This section records a search for the biaxial strain in its plane at which the band gap of BiSb3Te3Se3 (single layer) equals 0.368 eV to within 0.010 eV. All runs used PBEsol in GPAW. Only the settings -1.2, 0, +1.2 and +2.4 % are open to calculation here.

My first run was at -1.2 %, and the result is 0.653 eV. The first run was at an extreme setting and gave a value that was too high. Only settings on one side of it remain, so I continued with +1.2 %, which gives 0.479 eV. A straight line through the last two runs reaches the target at about +2.7 %. The nearest setting available is +2.4 %, which gives 0.374 eV. This is within the tolerance, so I ended the search here.

The following table repeats each run described above, in the sequence in which it was made.

| strain (%) | band gap (eV) |
|---|---|
| -1.2 | 0.653 |
| 1.2 | 0.479 |
| 2.4 | 0.374 |